# Adjusting the strain along [100] under uniaxial stress to reach a target volume per atom in Al2Ga4As3P3 (Pm)

The task is to find the strain along [100] under uniaxial stress at which Al2Ga4As3P3 (Pm) has a volume per atom of 21.590 Å³, within 0.020 Å³. For this, calculations are made with PBEsol in VASP. Calculations can be run only at the following settings: 0, +1.2, +2.4 and +3.6 %.

The first run is made at 0 %, and a value of 21.461 Å³ is obtained. The result obtained so far is too low. This can be corrected by using the fact that stretching a crystal usually gives it more volume. On that basis +1.2 % is chosen, giving 21.598 Å³. This is within the tolerance, so the search is complete.